In this section I try to find which of 10 crystals of three elements has an effective electron mass of 0.281 mₑ to within 0.040 mₑ, calculating the effective electron mass of one candidate after another with PBEsol in the unnamed plane-wave code. The following table summarises the minimum direct gap of each candidate as known from earlier calculations.

```
candidate  structure  minimum direct gap (eV)
ScGa2N3         Imm2                      2.6
In4Te5O           Cm                      0.5
Ga7BP8            Pm                      0.9
GaIn6P7          R3m                      0.5
Ta3NbO10        Amm2                      2.8
CuAgCl2         P3m1                      0.3
Cd5TeSe4       I-4m2                      0.4
Ca5Zn2O7        C2/m                      3.3
SrAg2O2     I4_1/amd                      1.5
Na3V6N11        P4bm                      1.2
```

The choice of candidates was guided by earlier results for crystals of three elements, which show that those with a larger minimum direct gap mostly have a larger effective electron mass as well.

The first candidate is GaIn6P7, whose effective electron mass comes out as 0.060 mₑ. Because the last result is too low, Ga7BP8 was taken next, as its minimum direct gap of 0.9 eV is larger, and the calculation gives 0.259 mₑ. This is close enough to the target of 0.281 mₑ, so this crystal is the one that was sought, found after two runs.